We seek the strain along [010] under uniaxial stress that brings the minimum direct gap of MgHfSi2O7 (C2) to 4.988 eV, within 0.020 eV, using PBE calculations in VASP. Only the settings -3, -1.5, 0, +1.5 and +3 % are available for calculation.

First run, at -3 %: 5.056 eV.

Since the first run already sat at an end of the range and came out too high, every remaining candidate lies on one side of it. Next: -1.5 %. Result: 4.989 eV.

That meets the target of 4.988 eV within the tolerance, so no further run is needed.